We sought the biaxial strain in the (0001) plane at which the minimum direct gap of CdCl2 (R-3m) reaches 3.206 eV, within 0.010 eV, using LDA calculations in FLEUR. All structures were first relaxed with PBE+D3(BJ), a method other than the one used here. Only the settings -1, 0, +1 and +2 % can be computed.

The starting point was 0 %, which gave 3.325 eV.

Since one run alone gives no direction and the value was too high, a second run followed at +1 %. It yielded 3.212 eV. This meets the tolerance. In total, the search required two runs.